The aim was to find the strain along [11-20] under uniaxial stress at which the minimum direct gap of InPO3 (R3m) reached 1.19 eV, within 0.01 eV. This was determined by calculations with optB88-vdW in CP2K. These calculations were performed on structures relaxed in advance with rev-vdW-DF2. Only the settings -1.5, -0.75, 0, +0.75 and +1.5 % were accessible to the calculations.

The search began at -0.75 %, where the result was 1.16 eV.

Being too low, the result called for a second run, since one run alone did not indicate the direction. At -1.5 %, the value was 1.19 eV.

As this was within the tolerance, the search stopped at that point.